The aim is to find, among 15 crystals that contain tungsten, a crystal whose mean nearest-neighbour distance is 2.41 Å within 0.03 Å. Each candidate is calculated in turn with MACE-MPA-0 in MACE.

The table gives the known mean atomic mass for every candidate.

```
candidate  structure  mean atomic mass (u)
Nb3W2Mo         P3m1                 123.7
TaWN2           Imm2                  98.2
HfTiNbWO8         Pm                  52.6
CoW4P         P4/mcc                 137.5
NiWSi2        P4/mmm                  74.7
NbWC2           Pmm2                  75.2
VWN2        P6_3/mmc                  65.7
Co3AgW2         R-3m                 108.7
ZrWSe5          I4mm                  95.7
CaWS4         I4_1/a                  58.7
MnW2Si       Heusler                 112.7
ZrNbWC3         P3m1                  67.3
Ta2W3N5           Cm                  98.3
Al7Pt3WMo       P312                  87.8
ZrW             Cmmm                 137.5
```

The choice of candidates is guided by earlier results for crystals that contain tungsten. In these, the mean nearest-neighbour distance is mostly larger when the mean atomic mass is higher. Starting with Co3AgW2, the result is 2.53 Å. The result is above the target. A lower mean atomic mass is chosen next: ZrWSe5, with 95.7 u, which gives 2.43 Å. This crystal is the one that was sought. Its value matches the target of 2.41 Å within the tolerance.